In this exercise I search 10 crystals that contain gallium for a band gap of 0.409 eV, within 0.040 eV, calculating one candidate at a time with r2SCAN in VASP. For the structures themselves I relied on a prior relaxation with PBEsol.

I list the known mean atomic mass for each candidate here.

| candidate | structure | mean atomic mass (u) |
|---|---|---|
| YGa2In3N6 | Amm2 | 55 |
| GaSb | wurtzite | 96 |
| Ga2In4Sb2AsP3 | Cm | 84 |
| ZnGaAgPt | F-43m | 110 |
| AlGa2InAs4 | I-42m | 73 |
| AlGa2InBi2As2 | Pm | 106 |
| AlGaAg2O4 | Pc | 47 |
| LiGa2AgO4 | P3m1 | 40 |
| YAl3Ga2N6 | P3m1 | 33 |
| Ga2Cd3Pt3 | Pmm2 | 133 |

I choose the candidates using a trend from earlier results: among crystals that contain gallium, the band gap is mostly smaller where the mean atomic mass is higher. My first calculation is for ZnGaAgPt, which gives 0.000 eV. This is too low, so I take a crystal with a lower mean atomic mass next: GaSb, whose mean atomic mass is 96 u. It gives 0.412 eV. So this crystal is the one I wanted, and I stop here.